Search among crystals of space group Cmmm for a wanted Debye temperature

Aim: among 14 crystals of space group Cmmm, find one with a Debye temperature of 434.73 K, within 10.00 K. Candidates are calculated one by one with PET-OMat-S in UPET. Each candidate's mean atomic mass is already available:

```json
[
  {"candidate": "CrCu5", "mean atomic mass (u)": 61.62},
  {"candidate": "CaZn4Pd", "mean atomic mass (u)": 68.00},
  {"candidate": "HfTi2CrN4", "mean atomic mass (u)": 47.78},
  {"candidate": "VW3", "mean atomic mass (u)": 150.62},
  {"candidate": "TaNb3O8", "mean atomic mass (u)": 48.97},
  {"candidate": "Al3FeNi4", "mean atomic mass (u)": 46.45},
  {"candidate": "Ti2Al2CoNiRh2", "mean atomic mass (u)": 59.14},
  {"candidate": "ZrMo3N4", "mean atomic mass (u)": 54.39},
  {"candidate": "LaNiCu4", "mean atomic mass (u)": 75.30},
  {"candidate": "CoNiPd2", "mean atomic mass (u)": 82.62},
  {"candidate": "HfGeO4", "mean atomic mass (u)": 52.52},
  {"candidate": "NbV3C4", "mean atomic mass (u)": 36.72},
  {"candidate": "Al8Ni5Cu2Rh", "mean atomic mass (u)": 46.21},
  {"candidate": "CoNi4PdSi12", "mean atomic mass (u)": 40.95}
]
```

Earlier results for crystals of space group Cmmm show that a higher mean atomic mass mostly goes with a lower Debye temperature. This guides the choice of the next candidate.

1. For Al8Ni5Cu2Rh, calculated first, the result is 468.35 K.
2. Since the value is above the target, HfGeO4 follows, with its higher mean atomic mass of 52.52 u. It gives 548.92 K.
3. Against the rule of thumb, HfGeO4 lands further from the target. The mean atomic mass alone does not decide the result. A higher mean atomic mass should lower the result. Candidate LaNiCu4 (75.30 u) gives 287.55 K.
4. A straight line through the last two results puts the target at a mean atomic mass of about 62.47 u. Nearest among those left: CrCu5 (61.62 u), giving 351.25 K.
5. Since the value is below the target, ZrMo3N4 follows, with its lower mean atomic mass of 54.39 u. It gives 433.31 K.

That matches the target within tolerance. The search ends with this crystal.